# Finding the biaxial strain in the (001) plane at which ZnCoNiSn (P4mm) reaches a given maximum atomic spin moment

We searched for the biaxial strain in the (001) plane that brings the maximum atomic spin moment of ZnCoNiSn (P4mm) to 1.357 μB within 0.004 μB, using SCAN in VASP. The geometries come from an earlier PBE relaxation. We can run at -2.4, -1.2, 0, +1.2 and +2.4 % and at no other setting.

Starting at -1.2 %, we obtain 1.288 μB. Since the value is too low and one run leaves the direction open, we test 0 % and get 1.309 μB.

A straight line through the last two runs reaches the target near +2.7 %. The nearest available setting, +2.4 %, gives 1.357 μB. That is within tolerance, so no further run is needed. The search took three runs.

The full sequence of runs is given below.

```
strain (%)  max. spin moment of an atom (μB)
-1.2                                   1.288
0                                      1.309
2.4                                    1.357
```